Of 9 crystals that contain germanium, one was sought with an effective electron mass of 0.128 mₑ, within 0.010 mₑ. The effective electron mass was calculated candidate by candidate, using SCAN in GPAW. Structures used here came from an earlier relaxation with PBE. For each candidate the band gap had been calculated before. The table gives these values.

```
candidate	structure	band gap (eV)
HfGeO4	P-4m2	1.324
SiGeO4	F-43m	4.754
HfGeO4	P2/c	3.814
ZrTiGe2O6	Fm-3m	1.821
HfGeO4	Cmmm	1.952
Hf2SiGeO8	Immm	2.057
MgGeN2	P3m1	0.346
Rb2GeF6	P-3m1	6.507
Mg2GeSnO6	R3	2.829
```

Among crystals that contain germanium, a larger band gap had mostly gone with a larger effective electron mass in earlier results. The search was steered by this.

First candidate: ZrTiGe2O6. Its effective electron mass came out as 0.293 mₑ. To bring the value down toward the target, a smaller band gap was tried: MgGeN2, at 0.346 eV, which gave 0.125 mₑ. Its result lay within the tolerance, so this was the crystal looked for. The search ended after two runs.